### Search among films with (11-20) faces for a target surface energy

Here, 13 films with (11-20) faces are candidates, and the task is to find one whose surface energy is 0.57 J/m², within 0.09 J/m². Surface energy is calculated for each in turn with PBEsol in VASP.

For the candidates, earlier calculations provide the mean nearest-neighbour distance listed here.

| candidate | crystal structure | film | mean nearest-neighbour distance (Å) |
|---|---|---|---|
| In2TeSe(11-20) | R-3m | 6.4 Å | 2.878 |
| AlWN2(11-20) | P3m1 | 8.9 Å | 1.879 |
| Co2Cu(11-20) | CdI2 type | 3.7 Å | 2.321 |
| ScAlN2(11-20) | R-3m | 9.1 Å | 1.993 |
| Al3GaBiAs3(11-20) | R3m | 8.3 Å | 2.482 |
| NaTlF2(11-20) | R-3m | 7.0 Å | 2.268 |
| YZnPO(11-20) | R-3m | 3.8 Å | 2.209 |
| InAg2Au(11-20) | P3m1 | 6.0 Å | 2.749 |
| MgZn2S3(11-20) | R3m | 5.8 Å | 2.288 |
| Al2GaP3(11-20) | P3m1 | 7.7 Å | 2.333 |
| Sc2O3(11-20) | R-3 | 8.1 Å | 2.013 |
| La2ZnNiO6(11-20) | R-3 | 11.0 Å | 1.974 |
| ZnSnBi2(11-20) | R3m | 4.6 Å | 2.746 |

For films with (11-20) faces, earlier results indicate that the surface energy is mostly lower where the mean nearest-neighbour distance is larger, which informs the choice of candidate.

The search begins with ZnSnBi2(11-20), which gives 0.37 J/m². Since the result is too low, Al3GaBiAs3(11-20) is chosen for its smaller mean nearest-neighbour distance (2.482 Å). It gives 0.57 J/m². The search is complete, since this crystal's result is within the tolerance.